At which biaxial strain in the (010) plane does the in-plane stress of La2AlGa3Ni2 (Amm2) reach 2.2 GPa, within 0.5 GPa? We answer this with PBE calculations in CP2K. Runs can be carried out at -3, -1.5, +1.5 and +3 % but not in between or beyond these settings.

We start at -3 %, which gives -6.1 GPa. It is well established that more stretching needs more tensile stress. With the current value too low, the sensible next choice is -1.5 %, and it yields -2.8 GPa. A straight line through the last two runs reaches the target at about +0.8 %. The nearest available setting is +1.5 %, which gives 2.5 GPa. This is close enough to the target of 2.2 GPa, within the tolerance, and the search ends after three runs.